Screening of point defects in crystals that contain sulfur by defect formation energy

Among 8 point defects in crystals that contain sulfur, a crystal with a defect formation energy of 0.45 eV is sought, within a tolerance of 0.10 eV. Each candidate is calculated in turn, with LDA in Quantum ESPRESSO 7.5.

The table below lists the outward shift of the neighbours of the candidates, taken from previous calculations.

```
candidate,crystal structure,defect,mean outward shift of neighbours (Å)
Cd2SeS,Pmn2_1,"Se-on-S antisite, cell of 32 atoms",0.1
Zn4SeS3,P3m1,"Zn vacancy (site 1 of 4), cell of 31 atoms",-0.1
MoSeS,P6_3mc,"Se vacancy, cell of 23 atoms",0.0
ZnS,zinc blende,"S vacancy, cell of 31 atoms",-0.3
TaWS4,–,"W-on-Ta antisite, sheet, cell of 36 atoms",0.0
Sn6Te2SeS3,C2/m,"Se-on-S antisite (site 2 of 2), cell of 24 atoms",0.1
CdHgSeS,P3m1,"Hg vacancy, cell of 35 atoms",-0.3
ZnCd3S4,Cm,"Cd-on-Zn antisite, cell of 32 atoms",0.2
```

Among point defects in crystals that contain sulfur, a larger outward shift of the neighbours has in earlier results mostly gone with a lower defect formation energy, and the selection is made accordingly. For the Se vacancy in MoSeS, the first candidate, the calculation gave 2.87 eV. As the value is too high, the search moved to a larger outward shift of the neighbours, choosing the Cd-on-Zn antisite in ZnCd3S4 (0.2 Å). The calculation gave 0.37 eV. This identifies the crystal in question, and no further candidates were examined.